The aim is to find the biaxial strain in the (11-20) plane that gives ZnTe (P6_422) a density of 6.360 g/cm³, to within 0.010 g/cm³. Runs with PET-MAD-S 1.6 in UPET 0.3.1 settle the question. Runs are available only at the following settings: -3.6, -2.4, -1.2 and 0 %.

The first run, at 0 %, gives 6.173 g/cm³. So far the result is too low. It is known that stretching a crystal usually lowers its density, which points the search toward -2.4 %. That run gives 6.356 g/cm³. That falls within the tolerance, which completes the search in two runs.